Adjusting the biaxial strain in the (001) plane to give Ti2Al5W (Pmm2) a chosen mean nearest-neighbour distance

The question here is at which biaxial strain in the (001) plane the mean nearest-neighbour distance of Ti2Al5W (Pmm2) reaches 2.699 Å, within 0.001 Å. Calculations with PBEsol in VASP 6.6.1 answer it. Since the calculations can only be done at -2, -1, 0, +1 and +2 %, the question really comes down to which of these settings gets closest.

Starting at 0 %, the value is 2.701 Å.
The current result is too high, and stretching a crystal usually moves its atoms apart. Putting those two together, the next setting to try was −2 %. It gave 2.694 Å.
The last two points, joined by a straight line, hit the target at about −0.6 %. The nearest setting to that is −1 %, which comes out at 2.699 Å.
This result is within the tolerance, which ends the search.

So you can follow the steps, I have put all the runs in a table in the order they were made.

| strain (%) | mean nearest-neighbour distance (Å) |
|---|---|
| 0 | 2.701 |
| −2 | 2.694 |
| −1 | 2.699 |